Finding the strain along [11-20] under uniaxial stress that gives MgCdSeS (P3m1) a chosen minimum direct gap

To find the strain along [11-20] under uniaxial stress for which the minimum direct gap of MgCdSeS (P3m1) is 1.713 eV (within 0.007 eV), I ran a series of PBEsol calculations in SIESTA. Only 0, +1.2, +2.4 and +3.6 % can be used as settings.

A first run at +3.6 % results in 1.576 eV. The value from the first run, taken at an end of the range, was too low. The settings left to try all lie on the same side of it. Of these, +2.4 % is next, with a result of 1.621 eV. A straight line through the last two runs reaches the target at about −0.1 %. The nearest available setting is 0 %, which gives 1.708 eV. That is close enough to the target of 1.713 eV, and no further runs were needed.

I summarize every run from this section in the following table, in the order in which it was made.

| strain (%) | minimum direct gap (eV) |
|---|---|
| 3.6 | 1.576 |
| 2.4 | 1.621 |
| 0 | 1.708 |